**Screening films with (010) faces by ionisation energy**

The aim is to find, among 12 films with (010) faces, a crystal whose ionisation energy comes to 6.826 eV within 0.100 eV. The ionisation energy of one candidate at a time is calculated with HSE06@PBE in GPAW. The geometries come from an earlier relaxation with PBE and were kept as they were for the present calculations. For each candidate, the band gap is already available from earlier calculations and is collected in the table that follows.

```
candidate	crystal structure	film	band gap (eV)
NaAlO2(010)	Pna2_1	3.5 Å	4.19
SiGeO4(010)	P2_12_12	7.0 Å	4.55
Al2Ga2AsP3(010)	Cm	5.9 Å	1.76
Ge2TeS(010)	Cm	8.1 Å	1.46
Al4As3P(010)	Cm	4.0 Å	2.73
Ge2SnTe2Se(010)	Cm	8.5 Å	1.20
AlGa2SbAs2(010)	Cm	8.4 Å	1.56
AlGa2P3(010)	–	12 Å, P at the surface	1.87
MgSiAs2(010)	Pna2_1	4.2 Å	2.07
Ca4AsPI2(010)	C2/m	4.4 Å	2.19
MgBe3O4(010)	Cm	5.7 Å	5.74
AlGa2N3(010)	Imm2	14.3 Å	3.25
```

Since earlier results for films with (010) faces show that those with a larger band gap mostly also have a higher ionisation energy, the band gap served as a guide in choosing the next candidate.

1. The first candidate is Al4As3P(010), which gives 6.168 eV.
2. To bring the value up, the search turns to AlGa2N3(010), which has a larger band gap of 3.25 eV. Its result is 6.777 eV.

This crystal is the one that was looked for, and the search stopped here.